The runs below search 11 films with (11-20) faces for one with a surface energy of 0.41 J/m², within 0.05 J/m². Candidates are taken in turn, and each is calculated with PET-MAD-S 1.6+D3(BJ) in UPET. For each candidate, the mean nearest-neighbour distance is already available from earlier calculations and is collected in the table that follows.

| candidate | crystal structure | film | mean nearest-neighbour distance (Å) |
|---|---|---|---|
| AlCuTe2(11-20) | P3m1 | 4.2 Å | 2.53 |
| GaAlP2(11-20) | P3m1 | 5.8 Å | 2.32 |
| Al2CS(11-20) | R3m | 5.2 Å | 1.98 |
| In2CS(11-20) | P3m1 | 5.7 Å | 2.24 |
| AlGa2InSb4(11-20) | P3m1 | 6.6 Å | 2.65 |
| SrMg2Bi2(11-20) | P-3m1 | 9.6 Å | 2.98 |
| Al4GaAsP4(11-20) | R3m | 5.8 Å | 2.34 |
| RbLaF4(11-20) | R-3m | 6.2 Å | 2.39 |
| Ga2AsP(11-20) | P3m1 | 7.8 Å | 2.35 |
| K5Br2Cl3(11-20) | R-3m | 9.0 Å | 3.08 |
| InN(11-20) | wurtzite | 5.3 Å | 2.08 |

Earlier results for films with (11-20) faces show that those with a larger mean nearest-neighbour distance mostly have a lower surface energy, and this guided the choice of candidates.

For AlGa2InSb4(11-20), the first crystal tried, the result is 0.62 J/m².

To bring the value down, the search turns to SrMg2Bi2(11-20), which has a larger mean nearest-neighbour distance of 2.98 Å. Its result is 0.73 J/m².

Contrary to the rule of thumb, SrMg2Bi2(11-20) took the value further from the target. The mean nearest-neighbour distance evidently does not decide the outcome by itself, and the search goes on. Being above the target, this calls for a larger mean nearest-neighbour distance. The next candidate is therefore K5Br2Cl3(11-20), whose mean nearest-neighbour distance of 3.08 Å leads to 0.36 J/m².

This crystal is the one that was looked for, and the search stopped here.